Aim: among 13 crystals of space group C2/m, find one with a longitudinal speed of sound of 7.49 km/s, within 0.20 km/s. Candidates are calculated one by one with PBEsol in the unnamed code.

The volume per atom of every candidate is already known from earlier calculations. The values are these.

| candidate | volume per atom (Å³) |
|---|---|
| GeSn5Se6 | 25.53 |
| Sc2Si2O7 | 11.45 |
| CaMg2Hg3O6 | 14.41 |
| NbWSi4 | 13.89 |
| Ti3Pb2O8 | 13.52 |
| MoP2 | 14.29 |
| Ba2Na4SrCaBi4 | 32.94 |
| Ru3OsAs8 | 16.61 |
| W2S3O3 | 20.54 |
| Sc4AlN5 | 10.62 |
| Al4SnO8 | 10.62 |
| GeSn2Te2Se2 | 27.29 |
| TaCo5 | 11.32 |

Among crystals of space group C2/m, a larger volume per atom has mostly gone with a lower longitudinal speed of sound in earlier results. The search uses this as a guide, within crystals of space group C2/m.

The first candidate is Sc2Si2O7, with a longitudinal speed of sound of 8.81 km/s.

That is too high, so next comes a crystal with a larger volume per atom: Ru3OsAs8, at 16.61 Å³. It gives 6.02 km/s.

A straight line through the last two results puts the target at a volume per atom of about 13.89 Å³. Of those left, NbWSi4 comes nearest (13.89 Å³) and gives 7.44 km/s.

This is the crystal that was looked for, so the search ends here.